Finding the pressure at which KCdCO3F (P-6m2) reaches a given lattice parameter c

Using PBEsol in VASP 6.6.1, we search for the pressure at which the lattice parameter c of KCdCO3F (P-6m2) lies within 0.006 Å of 4.399 Å. We are restricted to the settings 0, 1.5, 3 and 6 GPa, and no other runs can be performed.

Our first run is made at 0 GPa, and it gives 4.429 Å.

So far the value is too high. Since pressure usually shortens the lattice parameters, the next setting should lie on the side that corrects this, and we therefore try 1.5 GPa, which gives 4.397 Å.

Since this is close enough to the target of 4.399 Å, no further runs are needed.